Matching a required shear modulus within crystals of space group Imm2 that contain phosphorus

Which of 12 crystals of space group Imm2 that contain phosphorus has a shear modulus of 18.46 GPa, within 2.00 GPa? The shear modulus is calculated with PET-OMat-S in UPET 0.3.1, one candidate at a time. The formation energy of each candidate, known from earlier calculations, is listed below.

| candidate | formation energy (eV/atom) |
|---|---|
| In5As3P2 | -0.2287 |
| In7As2P5 | -0.2285 |
| ZrMoP2 | -0.9186 |
| Nb3AsP2 | -0.8690 |
| Ga2SbAsP2 | -0.0853 |
| Al2GaIn2P5 | -0.4197 |
| Al3In2P5 | -0.4658 |
| GaIn4Bi2P3 | -0.0745 |
| AlGaInP3 | -0.4116 |
| GaIn4As2P3 | -0.2437 |
| GaIn2SbP2 | -0.2113 |
| GaIn2As2P | -0.2557 |

Earlier results for crystals of space group Imm2 that contain phosphorus show that a higher formation energy mostly goes with a lower shear modulus. This guides the choice of candidates.

The search starts with Ga2SbAsP2, which gives 23.62 GPa. The value lies above the target, so GaIn4Bi2P3 is chosen for its higher formation energy, -0.0745 eV/atom. It yields 18.35 GPa. The result is within the tolerance. This crystal is the one sought, found after two runs.